**Target Young's modulus among crystals of space group Im-3m that contain oxygen**

The aim is to find, among 8 crystals of space group Im-3m that contain oxygen, one with a Young's modulus of 258 GPa (tolerance 1 GPa). Candidates are calculated one by one using rigid-ion Morse in LAMMPS.

Previous calculations supply the mean nearest-neighbour distance of each candidate, shown in the table that follows.

| candidate | mean nearest-neighbour distance (Å) |
|---|---|
| Ba3SrSn4O12 | 2.2251 |
| Ba3SrZr4O12 | 2.2663 |
| BaCa3Ti4O12 | 2.1020 |
| Sr4ZrTi3O12 | 2.1234 |
| Ba4TiSn3O12 | 2.1994 |
| Ba3CaTi4O12 | 2.1458 |
| Ba4ZrSn3O12 | 2.2331 |
| BaSr3Sn4O12 | 2.2087 |

Among crystals of space group Im-3m that contain oxygen, a larger mean nearest-neighbour distance has mostly gone with a higher Young's modulus in earlier results. The search used this as a guide.

Sr4ZrTi3O12 is calculated first and gives 243 GPa.

With the result too low, the next choice is Ba4TiSn3O12, which has a larger mean nearest-neighbour distance (2.1994 Å). The calculation gives 229 GPa.

The result for Ba4TiSn3O12 moved away from the target, against the rule of thumb, so mean nearest-neighbour distance does not decide the matter on its own. The search continues. With the result too low, the next choice is Ba3SrZr4O12, which has a larger mean nearest-neighbour distance (2.2663 Å). The calculation gives 258 GPa.

As this is close enough to the target of 258 GPa, no further crystals were examined.